The question is simple to state: what biaxial strain in the (001) plane gives LaTaO4 (Cmc2_1) an effective electron mass of 1.04 mₑ, to within 0.01 mₑ? Calculations with PBE in VASP 6.6.1 provide the answer. The geometries were fixed in advance by a relaxation with LDA, and these calculations used them as they were. I can only run the calculation at the following settings: 0, +0.5, +1 and +1.5 %.

At 0 % the calculation gives 1.22 mₑ. Since I began at an extreme setting and the value was too high, every remaining candidate lies on one side of it. I therefore move to +0.5 % and obtain 1.16 mₑ. Fitting a straight line through the two latest runs, I estimate +1.50 %. At +1.5 %, the closest setting available, the value is 1.04 mₑ. That is close enough to the target of 1.04 mₑ, and I stop after three runs.